The aim is to find, among 10 films with (11-20) faces, a crystal whose ionisation energy is within 0.050 eV of 5.626 eV. Each candidate is calculated in turn with PBE+D3(BJ) in GPAW. The structures had been relaxed with PBEsol before these calculations. The table lists the band gap of each candidate from previous calculations.

| candidate | crystal structure | film | band gap (eV) |
|---|---|---|---|
| Al2PN(11-20) | R3m | 3.5 Å | 2.68 |
| ZnCdSeS(11-20) | R3m | 12.0 Å | 1.53 |
| Cd2AsCl(11-20) | R3m | 6.6 Å | 1.32 |
| GaSb(11-20) | wurtzite | 6.5 Å | 0.52 |
| Al2TeC(11-20) | R3m | 12.7 Å | 0.43 |
| InBP2(11-20) | R3m | 7.3 Å | 0.57 |
| CdSiP2(11-20) | R3m | 7.8 Å | 0.53 |
| ZnCdSe2(11-20) | R3m | 10.3 Å | 1.51 |
| LiSbTe2(11-20) | R-3m | 4.3 Å | 1.22 |
| SnC(11-20) | wurtzite | 5.3 Å, H-capped | 3.13 |

For films with (11-20) faces, earlier results indicate that the ionisation energy is mostly higher where the band gap is larger. This guides the choice. The search begins with GaSb(11-20), with an ionisation energy of 4.763 eV. This is too low, so a crystal with a larger band gap follows: ZnCdSeS(11-20) (1.53 eV), which gives 5.651 eV. The search therefore ends here, with this crystal as the one sought.